Among 12 crystals that contain germanium, which one reaches a longitudinal speed of sound of 5.324 km/s, to within 0.200 km/s? Candidates are calculated one by one with PBEsol in VASP. Earlier calculations provide the mean nearest-neighbour distance for all candidates, listed here.

| candidate | mean nearest-neighbour distance (Å) |
|---|---|
| Mg8GePb3 (Pm-3m) | 2.86 |
| SiGe5N8 (I-4) | 1.81 |
| SrGe2PbO6 (Fm-3m) | 2.07 |
| Ge5SnN8 (I-4) | 1.86 |
| ZrGe2SnO8 (Cmmm) | 1.93 |
| GeSb (rock salt) | 2.87 |
| TiSi2GeO8 (P-1) | 1.80 |
| SiGeSn2O8 (I-4m2) | 1.76 |
| GeSnO4 (Cmmm) | 1.93 |
| Cr6CdGe (Pm-3) | 2.22 |
| Zn3Si2GeN6 (C2/m) | 1.99 |
| ZnGeN2 (I-42d) | 1.91 |

The choice is guided by earlier results for crystals that contain germanium. In these, crystals with a larger mean nearest-neighbour distance mostly have a lower longitudinal speed of sound.

Zn3Si2GeN6 is calculated first and gives 7.847 km/s.

Too high, so I pick Mg8GePb3, whose mean nearest-neighbour distance is larger at 2.86 Å. Its result is 3.982 km/s.

Too low, so I pick Cr6CdGe, whose mean nearest-neighbour distance is smaller at 2.22 Å. Its result is 6.477 km/s.

Summary after three runs: the search found no crystal. With 5.324 km/s as the target, the search rule and the results in hand place the wanted mean nearest-neighbour distance between 2.22 Å and 2.86 Å, and no remaining candidate has a value there. The closest result was 6.477 km/s, for Cr6CdGe.